Search among crystals that contain tin for a crystal with a specified effective hole mass

From 12 crystals that contain tin, a crystal with an effective hole mass of 0.306 mₑ, within 0.020 mₑ, was sought. Each candidate was calculated individually with r2SCAN+rVV10 in VASP. The table below gives the band gap for each candidate, as obtained in previous calculations.

```
candidate,structure,band gap (eV)
CdSnS2,R3m,0.733
Li2MnSnS4,Pc,1.796
HfSn2Se3S3,Cm,0.682
Si7Sn,I-42m,0.600
Sn3SeS5,P3m1,1.128
Sn4TeSe2S,Pm,0.655
Sn2SeS,Pmc2_1,0.738
HfSnSe3S,P3m1,0.603
SnPS3,Pc,2.137
SnPS3,R-3,1.683
GeSnTeSe,Pmc2_1,0.559
PtSnS4,P-3m1,1.072
```

The choice was guided by earlier results for crystals that contain tin, in which a larger band gap mostly went with a larger effective hole mass.

For Sn2SeS, the first crystal calculated, the result was 0.539 mₑ. The result was too high, so a crystal with a smaller band gap was chosen next: GeSnTeSe, with a band gap of 0.559 eV. It gave 0.300 mₑ. This matched the target of 0.306 mₑ within the tolerance, so this crystal was the one being looked for.